# Finding the pressure that gives CSO (R3m) a chosen refractive index at 589 nm with excitons

Calculations with HSE06+BSE in VASP determine the pressure that brings the refractive index at 589 nm with excitons of CSO (R3m) to 2.120 within 0.010. Prior structure relaxation: HSE06+D3. Only the settings 2, 4, 6 and 8 GPa are available for runs.

First run at 2 GPa gives 1.901. The first run used the extreme setting, and its value was too low, so only settings on one side remain. Next is 4 GPa, giving 1.990. A straight line through the last two results points to about 6.9 GPa. The nearest setting, 6 GPa, gives 2.057. By a straight line through the last two runs, the target lies at about 7.9 GPa. Run at 8 GPa, the nearest available: 2.116. That matches 2.120 within tolerance, and the search stops here, after four runs.